The question is at which pressure the lattice parameter c of La2LuYO6 (P3m1) reaches 11.9120 Å, within 0.0200 Å. I answered it with MACE-MPA-0 calculations in MACE 0.3.16. Any run would have to use one of 0, 1.5, 3 and 6 GPa.

The first run, at 1.5 GPa, gives 11.8393 Å. Right now the value is too low. Since pressure usually shortens the lattice parameters, I moved to 0 GPa. The value there is 11.9194 Å. This one is within the tolerance. The search is finished. For exactly 11.9120 Å, interpolation between the runs gives about 0.14 GPa.